Sought: a crystal among 11 crystals that contain sulfur whose effective hole mass is 0.290 mₑ, within 0.020 mₑ. The effective hole mass is obtained with HSE06 in VASP 6.6.1, for one candidate at a time. The structures used here were obtained beforehand by relaxation with PBEsol. The minimum direct gap of each candidate, known from earlier calculations, is listed in the following table.

| candidate | minimum direct gap (eV) |
|---|---|
| Zn3CdSe2S2 (Cmm2) | 2.4 |
| Cd4Te2SeS (Cm) | 1.4 |
| In2AgAuS4 (P222_1) | 0.8 |
| Ca2Hf2S3O3 (Fmm2) | 2.6 |
| Zn3PbSe2S2 (Cmm2) | 2.5 |
| Hg6TeS5 (P31m) | 0.3 |
| Li2HgSnSe3S (Cm) | 1.9 |
| Zn4Te2SeS (Cm) | 1.9 |
| AgHS (Pmc2_1) | 2.4 |
| Zn3SnSe2S2 (Cmm2) | 2.3 |
| Ag2HgSnSe3S (Cm) | 0.5 |

The choice was guided by earlier results for crystals that contain sulfur, in which the effective hole mass is mostly larger where the minimum direct gap is larger.

First, Zn4Te2SeS is calculated, giving an effective hole mass of 0.370 mₑ. The last value lies above the target. Moving to a smaller minimum direct gap, Cd4Te2SeS (1.4 eV) is calculated, and 0.359 mₑ is obtained. A crystal with a smaller minimum direct gap is required, as the last value is too high. In2AgAuS4, whose minimum direct gap is 0.8 eV, yields 0.297 mₑ. The target 0.290 mₑ is thereby met, so this crystal was taken as the one looked for.